Which of 10 crystals of two elements has a volume per atom of 31.3 Å³, within 0.6 Å³? Candidates are calculated one at a time with MS2 in VASP.

Candidates and their known mean atomic mass:

| candidate | mean atomic mass (u) |
|---|---|
| CaIr2 (cubic Laves) | 141.51 |
| CrN (I4/mmm) | 33.00 |
| WSi2 (I4/mmm) | 80.00 |
| GaN (rock salt) | 41.87 |
| AuPb4 (Fd-3m) | 205.15 |
| TaAg3 (Cu3Au type) | 126.14 |
| TaP (rock salt) | 105.96 |
| YN (rock salt) | 51.46 |
| MoN (WC type) | 54.98 |
| TiGe (zinc blende) | 60.25 |

The choice is guided by earlier results for crystals of two elements: a higher mean atomic mass there mostly comes with a larger volume per atom. The first candidate is WSi2, with a volume per atom of 13.3 Å³. Next, with a higher mean atomic mass: AuPb4 (205.15 u), giving 31.3 Å³. This crystal is the one sought, and the search ends.